### Selection of a candidate from crystals that contain zinc on the basis of band gap

The aim of this search is to identify, among 11 crystals that contain zinc, one whose band gap equals 2.00 eV to within 0.08 eV. Each candidate was calculated individually with Quantum ESPRESSO at the LDA+U level. The crystal structures had previously been relaxed with PBEsol. Known values of mean atomic mass for the candidates are collected in the table below.

| candidate | structure | mean atomic mass (u) |
|---|---|---|
| Zn2InPN4 | I-4 | 41.6 |
| Zn2GaPN4 | I-4 | 35.9 |
| ScZnInO4 | R3m | 41.3 |
| MgZnCdO3 | P1 | 41.7 |
| ZnCdSe2 | P6_3mc | 83.9 |
| MgZnCdO3 | Cm | 41.7 |
| MgV2ZnO6 | Amm2 | 28.8 |
| MgZnO2 | Fmm2 | 30.4 |
| Zn3SeS2 | Imm2 | 56.5 |
| ZnF2 | rutile | 34.5 |
| MgZnO2 | R-3m | 30.4 |

Previous results for crystals that contain zinc show a general tendency for the band gap to be smaller when the mean atomic mass is higher, and candidates were chosen with this in mind. For Zn3SeS2, taken first, the result is 1.66 eV. Since the result is too low, a candidate with a lower mean atomic mass was selected, namely MgZnCdO3 (Cm) (41.7 u), which gives 0.83 eV. Contrary to the expected trend, MgZnCdO3 (Cm) moves the result away from the target, so the mean atomic mass cannot be the sole guide. As the result falls short of the target, we turned to MgV2ZnO6, whose mean atomic mass is lower (28.8 u). The calculated value is 2.14 eV. As the result exceeds the target, we turned to MgZnO2 (Fmm2), whose mean atomic mass is higher (30.4 u). The calculated value is 2.04 eV. The search thus ends with this crystal, whose value agrees with the target of 2.00 eV within the tolerance.